Which of 10 crystals that contain titanium has a formation energy of -1.534 eV/atom, within 0.100 eV/atom? I calculated the formation energy with PBE in VASP, one candidate at a time. Each candidate's mean atomic mass was available before the search:

| candidate | mean atomic mass (u) |
|---|---|
| TiAl2 (fluorite) | 34 |
| HfTiSe4 (P-4m2) | 90 |
| TiCu4W3 (I4mm) | 107 |
| TiNb2V3Co6 (P6_3mc) | 62 |
| BaCaTi2O6 (P-6m2) | 37 |
| HfTi3O8 (P3m1) | 38 |
| HfTi5N6 (P-31m) | 42 |
| TiW4CN4 (P3m1) | 85 |
| TiMnO3 (R-3) | 30 |
| Ti3AlN4 (Pm-3m) | 28 |

Among crystals that contain titanium, earlier results suggest that a higher mean atomic mass mostly goes with a higher formation energy. That gave me a way to choose.

First up is TiW4CN4, with a formation energy of -0.357 eV/atom. The result is above the target, so I picked TiNb2V3Co6, whose mean atomic mass is lower at 62 u. It gives -0.077 eV/atom. The result for TiNb2V3Co6 moved away from the target, against the rule of thumb, so the mean atomic mass is not all that counts. I carried on with the search. Since the value is too high, I chose Ti3AlN4, with a mean atomic mass of 28 u, which is lower. The result is -1.495 eV/atom. That value is what I was looking for, so the search ends with this crystal.